This memo records a search for the pressure at which PbTiO3 (cubic perovskite) has a band gap of 1.48 eV, within 0.01 eV, using PBEsol in the unnamed code. The accessible settings are limited to 0, 4, 8 and 16 GPa.

A first calculation at 0 GPa returns 1.57 eV. The extreme setting used first gave a value above the target, so the search continues on one side only, with 4 GPa. The result is 1.54 eV. The step was too small. Going further, to 8 GPa, gives 1.51 eV. Correct direction, insufficient step. Next: 16 GPa. Result: 1.44 eV. The results for the adjacent settings 8 GPa and 16 GPa enclose 1.48 eV, yet each lies outside the tolerance. The closest result belongs to 8 GPa and amounts to 1.51 eV. Joining the two results by a straight line gives an estimate of about 11.4 GPa for the target.